**A target density among crystals of three elements**

Among 10 crystals of three elements, the aim is to find one whose density equals 5.34 g/cm³ to within 0.20 g/cm³. Candidates are calculated one after another with r2SCAN in VASP. Each candidate's mean atomic mass is known in advance and appears in the following table.

| candidate | mean atomic mass (u) |
|---|---|
| ZrSi2N4 (P2_1/m) | 29.1 |
| HfTiO4 (I4_1/amd) | 48.4 |
| Ni4SiGe (Pmmn) | 55.9 |
| SrVO3 (cubic perovskite) | 37.3 |
| AlAgS2 (P-4m2) | 49.7 |
| TiWN2 (Imm2) | 64.9 |
| Ni2CuSn (Heusler) | 74.9 |
| InPO4 (Pnma) | 35.0 |
| WSi2C3 (P3m1) | 46.0 |
| LuSiO (R-3m) | 73.0 |

Earlier results for crystals of three elements show that those with a higher mean atomic mass mostly have a higher density. This guides the choice of candidates.

Starting with HfTiO4, the density is found to be 6.66 g/cm³.

Because the result is too high, SrVO3 is calculated next. Its mean atomic mass of 37.3 u is lower, and it yields 5.44 g/cm³.

This crystal matches the target 5.34 g/cm³, so the search stops here after two runs.